# Adjusting biaxial strain in the (001) plane to bring AlGaNiRu (P4mm) to a target density

Aim of these runs: find the biaxial strain in the (001) plane at which the density of AlGaNiRu (P4mm) comes to 8.57 g/cm³ within 0.01 g/cm³. Method: PET-OMAD-S, program: UPET. I can only run the calculations at -3, -2, -1 and 0 %.

First run at 0 %: 8.46 g/cm³.

The last result is too low, and stretching a crystal usually lowers its density. I therefore chose −1 % as the next setting. Result: 8.57 g/cm³.

The result matches the target of 8.57 g/cm³ closely enough, so I end the search.